**Looking among point defects in crystals that contain titanium for one with the wanted defect formation energy**

Which of these 8 point defects in crystals that contain titanium has a defect formation energy of 1.262 eV, within 0.200 eV? To find out, I calculate the defect formation energy for one candidate at a time with r2SCAN in VASP 6.6.1.

We already have the outward shift of the neighbours of each candidate from earlier calculations. I have listed them here:

<table>
<tr><th>candidate</th><th>crystal structure</th><th>defect</th><th>mean outward shift of neighbours (Å)</th></tr>
<tr><td>Ba2ZrTiO6</td><td>Fm-3m</td><td>Zr vacancy, cell of 39 atoms</td><td>0.11</td></tr>
<tr><td>TiWN2</td><td>P3m1</td><td>N vacancy (next to 3 Ti and 1 W), cell of 31 atoms</td><td>−0.16</td></tr>
<tr><td>Hf2Ti4C3N3</td><td>Cm</td><td>Hf vacancy (next to 2 C and 4 N), cell of 35 atoms</td><td>0.08</td></tr>
<tr><td>TiTaAl4</td><td>Amm2</td><td>Ta vacancy, cell of 35 atoms</td><td>−0.03</td></tr>
<tr><td>TiAl3</td><td>Cmmm</td><td>Al-on-Ti antisite, cell of 36 atoms</td><td>0.01</td></tr>
<tr><td>ZrTi3C3N</td><td>R3m</td><td>Zr vacancy, cell of 31 atoms</td><td>0.08</td></tr>
<tr><td>HfTiCN</td><td>R3m</td><td>Ti vacancy, cell of 27 atoms</td><td>0.12</td></tr>
<tr><td>TiTaAl12Mo2</td><td>I4/mmm</td><td>Ta-on-Mo antisite, cell of 32 atoms</td><td>0.01</td></tr>
</table>

Earlier results for point defects in crystals that contain titanium show that those with a larger outward shift of the neighbours mostly have a higher defect formation energy, so I used that to guide the choice. I started with the Ti vacancy in HfTiCN, which gave 5.406 eV. Since the result is above the target, I moved to a smaller outward shift of the neighbours and took the Hf vacancy in Hf2Ti4C3N3 (0.08 Å), which gave 4.987 eV. The result lies above the target. The next candidate was the Al-on-Ti antisite in TiAl3, with a smaller outward shift of the neighbours of 0.01 Å, and it gave 1.548 eV. Too high, so the search moved to a smaller outward shift of the neighbours. The next candidate, the Ta vacancy in TiTaAl4 with −0.03 Å, gave 1.207 eV. That matches the target of 1.262 eV within the tolerance, so this is the crystal I was looking for. It took four runs to find it.